CoAg (WC type): the share of Ag replaced by Cu that gives the wanted maximum atomic spin moment

The aim is a maximum atomic spin moment of 1.620 μB for CoAg (WC type), within 0.020 μB. The share of Ag replaced by Cu required is searched for with LDA in VASP 6.6.1. No settings other than 0, 25, 50, 75 and 100 % were considered in the runs.

The search is started at 75 %, which gives 1.375 μB.
As the result is too low and its dependence on the setting is not yet known, 100 % is tried as a second point. It yields 1.282 μB.
A straight line through the last two runs reaches the target at about 9 %. The nearest available setting, 0 %, gives 1.627 μB.
This is within the tolerance, and the search is ended.